## Tuning the volume per atom of Sr2HfSnO6 (P4/m) by pressure

The question considered here is the pressure at which Sr2HfSnO6 (P4/m) attains a volume per atom of 13.50 Å³, with a tolerance of 0.05 Å³. Calculations with RPBE, carried out in VASP, are used to answer it. Calculations are available only at 0, 4, 8 and 12 GPa.

The search begins at 0 GPa, where the result is 14.23 Å³. Pressure lowers the volume per atom, as is known. As the value so far is too high, the search continues with 4 GPa, which produces 13.84 Å³. The last two results, joined by a straight line, point to about 7.5 GPa. The nearest available setting is used, at 8 GPa, and gives 13.50 Å³. This is within the tolerance of the target, and the search ends here.

The following table gives all runs in the order in which they were made.

| pressure (GPa) | volume per atom (Å³) |
|---|---|
| 0 | 14.23 |
| 4 | 13.84 |
| 8 | 13.50 |